# Finding the biaxial strain in the (001) plane that gives PbCl2 (Pnma) the volume per atom we want

We want the biaxial strain in the (001) plane at which the volume per atom of PbCl2 (Pnma) reaches 27.1 Å³, within 0.1 Å³, and we find it with r2SCAN calculations in VASP. Here the calculations cover 0, +1.5, +3 and +4.5 % and no other settings.

Running first at 0 %, we get 26.6 Å³. Right now we are too low. Here the physics helps: stretching a crystal usually gives it more volume. That points us to +3 %, which gives 27.5 Å³.

A straight line through our last two results says about +1.7 %. We pick +1.5 %, the setting nearest to it, and get 27.1 Å³. That is within the tolerance, so we stop here after three runs.